# Cd2Hg8TeSeS8 (Pm): solving for the share of Hg replaced by Mg that yields a given density

Goal of this workflow: a density of 4.084 g/cm³ (within 0.200 g/cm³) for Cd2Hg8TeSeS8 (Pm), reached by adjusting the share of Hg replaced by Mg. Each run is a PBEsol calculation in VASP. You can choose from 0, 37.5, 62.5, 75 and 100 %. Other settings cannot be run.

To begin, we calculate at 100 %. The result is 3.018 g/cm³.

With the first run at the end of the range already too low, every remaining candidate lies on one side. The workflow picks 75 % and obtains 4.137 g/cm³.

The result falls within the tolerance, which completes the search.

An interpolation between the calculated points puts exactly 4.084 g/cm³ at around 76.2 %.